Control of the mean nearest-neighbour distance of CuO (rock salt) by way of the pressure

The aim is to find the pressure at which CuO (rock salt) has a mean nearest-neighbour distance of 2.0607 Å, to within 0.0020 Å. Each run uses r2SCAN in VASP. Only the settings 0, 4, 8, 12 and 16 GPa can be computed.

The first run, at 0 GPa, gives 2.0961 Å. The current result is too high, and pressure usually brings the atoms closer together. This points to 4 GPa as the next setting. The run there gives 2.0831 Å.

A linear estimate from the last two results puts the target near 10.9 GPa. The closest setting available, 12 GPa, gives 2.0601 Å. This is within the tolerance, and the search ends.

The runs described above are listed below in the order in which they were made.

| pressure (GPa) | mean nearest-neighbour distance (Å) |
|---|---|
| 0 | 2.0961 |
| 4 | 2.0831 |
| 12 | 2.0601 |